The task is to find which of 9 crystals of four elements has a maximum zone-centre phonon frequency without LO shift of 672 cm⁻¹, within 10 cm⁻¹. The maximum zone-centre phonon frequency without LO shift is calculated for one candidate at a time, with PET-MAD-S 1.6 in UPET 0.3.1. The volume per atom of every candidate is known from earlier calculations. It is listed below.

\begin{tabular}{lr}
\hline
candidate & volume per atom (Å³) \\
\hline
Sr2Ag2BiAs (P-6m2) & 27.547 \\
Al2Ga3Sb3P2 (Imm2) & 25.289 \\
Cu2GeSbP (P4mm) & 18.820 \\
Ru2Mo2P3C (P3m1) & 13.121 \\
NaAgBrCl (R3m) & 23.569 \\
YGeSbS4 (I-4m2) & 23.411 \\
Ti3TaSi3Ge (Pmm2) & 15.120 \\
La2TiS2N2 (P-6m2) & 19.083 \\
Sc2TaBiN4 (P-6m2) & 12.225 \\
\hline
\end{tabular}

Earlier results for crystals of four elements show a trend. Those with a larger volume per atom mostly have a lower maximum zone-centre phonon frequency without LO shift. This guides the choice. The rule applies only to crystals of four elements.

The opening candidate is Ti3TaSi3Ge, with a result of 399 cm⁻¹. The value falls short. A smaller volume per atom should help. Sc2TaBiN4 has 12.225 Å³ and gives 666 cm⁻¹. This crystal is the one sought. The search ends.